### Finding the biaxial strain in the (10-10) plane at which Ga2O3 (R-3c) reaches a target minimum direct gap

Which biaxial strain in the (10-10) plane gives Ga2O3 (R-3c) a minimum direct gap of 3.247 eV? We accept results within 0.004 eV. The calculations use FLEUR MaX-R8.1 with LDA. The structures used here come from an earlier relaxation with r2SCAN. Only a fixed set of settings can be used. These are -3.6, -2.4, -1.2 and 0 %.

The first run, at -2.4 %, gives 3.237 eV. This is too low. One run does not show which way to go, so we try -3.6 %. It gives 3.248 eV. That is within the tolerance, so the search stops here. An interpolation between the runs puts exactly 3.247 eV at about -3.49 %.